To find a crystal with a band gap of 0.30 eV (within 0.06 eV) among 11 films that contain indium, I ran PBEsol calculations in VASP 6.6.1, one candidate after another. From earlier calculations, the mean nearest-neighbour distance of each candidate is as follows:

| candidate | crystal structure | film | mean nearest-neighbour distance (Å) |
|---|---|---|---|
| GaIn2As2N(100) | Imm2 | 3.8 Å | 2.129 |
| GaIn2(001) | I4/mmm | 18.9 Å | 3.065 |
| Al3In2P5(11-20) | R3m | 8.0 Å | 2.390 |
| LiInSn(110) | half-Heusler | 4.7 Å | 2.881 |
| InAg6Sn(111) | – | 10 Å, Sn at the surface | 2.899 |
| AlInAg4Sn2(010) | – | 10 Å, Al at the surface | 2.768 |
| AlGaInN3(010) | Cm | 9.8 Å | 1.911 |
| Ga2In3As5(11-20) | R3m | 6.3 Å | 2.520 |
| In2Te5(100) | I4/m | 4.0 Å | 2.823 |
| AlIn2N3(100) | Cmc2_1 | 10.2 Å | 1.965 |
| GaInP2(11-20) | P3m1 | 4.0 Å | 2.339 |

For films that contain indium, previous results suggest that where the mean nearest-neighbour distance is larger, the band gap is mostly smaller. I let that guide the search. The first candidate was AlGaInN3(010), with a band gap of 1.25 eV. With the result too high, I turned to Ga2In3As5(11-20), which has a larger mean nearest-neighbour distance (2.520 Å), and obtained 0.32 eV. This crystal fits the target, so no further candidates needed checking.